One at a time, candidates from 12 crystals that contain oxygen are calculated with PBE in CP2K 2026.2, until one shows a Young's modulus of 152.82 GPa within 8.00 GPa. Earlier calculations provide the formation energy for all candidates, shown in the table.

| candidate | structure | formation energy (eV/atom) |
|---|---|---|
| Sr2NbSbO6 | P4/mmm | -2.29 |
| Ti2GeO6 | C2 | -2.49 |
| TiO2 | rutile | -3.01 |
| BaSrZrTiO6 | F-43m | -3.20 |
| Ba6SnPbO2 | Fm-3m | -1.39 |
| LaTaGe2O8 | I-4m2 | -2.20 |
| HfGe2SnO8 | C222 | -1.90 |
| HfZn2GeO6 | R3 | -2.05 |
| ZnO | zinc blende | -1.42 |
| NaLaTi2O6 | P4/mmm | -3.03 |
| HfO2 | fluorite | -3.54 |
| YTaO4 | Cmmm | -3.18 |

For crystals that contain oxygen, earlier results suggest that the Young's modulus is mostly lower where the formation energy is higher. The choice of candidates follows this trend.

First, Ba6SnPbO2 is calculated. Its Young's modulus is 60.94 GPa.

The result is below the target. The next candidate, LaTaGe2O8, has a lower formation energy of -2.20 eV/atom and gives 164.35 GPa.

Joining the last two results with a straight line points to a formation energy of roughly -2.11 eV/atom. Of those left, HfZn2GeO6, at -2.05 eV/atom, is nearest. It gives 233.50 GPa.

The result for HfZn2GeO6 does not follow the rule of thumb and lies further from the target. Other factors besides the formation energy play a part, and the search goes on. Since the value is too high, the search turns to a higher formation energy, choosing ZnO (-1.42 eV/atom). It gives 107.27 GPa.

A straight line through the last two results puts the target at a formation energy of about -1.65 eV/atom. Among the crystals left, HfGe2SnO8 comes nearest, at -1.90 eV/atom, and gives 149.29 GPa.

That matches the target of 152.82 GPa, and the search stops with this crystal.